Searching over biaxial strain in the (0001) plane for a target in-plane stress in LiOsO3 (R-3c)

Here we search for one setting. What biaxial strain in the (0001) plane brings the in-plane stress of LiOsO3 (R-3c) to 3.99 GPa? We accept any result within 0.40 GPa. The runs use Quantum ESPRESSO 7.5 with PBE. Keep in mind that we cannot pick any setting we like. Runs exist for -1.5, -0.75, +0.75 and +1.5 % and nothing else.

The first run is at -1.5 %. It gives -4.36 GPa. So far the value is too low. Since more stretching needs more tensile stress, the search moves to +0.75 %. That run gives 2.06 GPa. A linear estimate gives about +1.43 %. We pick +1.5 %, the closest available setting. The run gives 4.03 GPa. This is close enough to the target of 3.99 GPa. We stop here.